Crystals that contain tin screened for a target mean nearest-neighbour distance

The task is to find, among 13 crystals that contain tin, one whose mean nearest-neighbour distance equals 2.725 Å within 0.010 Å. Calculations with PBE+D3(BJ) in GPAW are done one candidate at a time. We already know the mean atomic mass of all candidates. It is listed below.

| candidate | mean atomic mass (u) |
|---|---|
| SnPbS4 (P3m1) | 76 |
| ZrHf2SnS8 (P2/m) | 69 |
| TiSn2Se5S (P3m1) | 79 |
| TaWSn2S8 (P3m1) | 72 |
| SiSnSe4 (P-3m1) | 77 |
| Sn3Se4S2 (C2/m) | 82 |
| ZrTiSn2S8 (P2/m) | 53 |
| ZrSn2Te3Se3 (P3m1) | 105 |
| SnSe2 (P6_3mc) | 92 |
| GeSnTe2S2 (Pm) | 85 |
| ZrHfSn3Se5S5 (P3m1) | 79 |
| SnAsBr (P3m1) | 91 |
| Zr2PtSnS8 (C2/m) | 63 |

Among crystals that contain tin, a higher mean atomic mass mostly goes with a larger mean nearest-neighbour distance. We use this to guide the search.

1. The search starts with ZrSn2Te3Se3, which gives 2.794 Å.
2. The result lies above the target. We therefore turn to a crystal with a lower mean atomic mass: SnSe2, at 92 u. Its value is 2.727 Å.

The result matches the target of 2.725 Å. This crystal is the one sought.